I searched 9 crystals that contain gallium for an effective electron mass of 0.263 mₑ, allowing 0.007 mₑ either way, calculating one candidate at a time with LDA in VASP 6.6.1. From earlier calculations I already have the minimum direct gap of every candidate. They are listed here:

\begin{tabular}{lrr}
\hline
candidate & structure & minimum direct gap (eV) \\
\hline
ScGa2PO7 & Cm & 4.1 \\
AlGaInN3 & P2\_1 & 1.9 \\
Lu2GaInO6 & P-6m2 & 2.3 \\
LuGaO3 & R3c & 3.9 \\
YScGaN3 & Imm2 & 1.5 \\
ScGa2InO6 & R3 & 3.2 \\
Lu2AlGaO6 & R3 & 4.1 \\
Al3Ga4As7 & Cm & 1.1 \\
ScGa2N3 & I-4m2 & 2.4 \\
\hline
\end{tabular}

In my earlier results for crystals that contain gallium, those with a larger minimum direct gap mostly also have a larger effective electron mass. I used this to guide the choice, but only within crystals that contain gallium.

First I calculated AlGaInN3 and got 0.204 mₑ. That is too low, so I moved to a crystal with a larger minimum direct gap: ScGa2N3, at 2.4 eV. It gave 0.263 mₑ. The value is close enough to 0.263 mₑ, so this crystal is the one I wanted, found after two runs.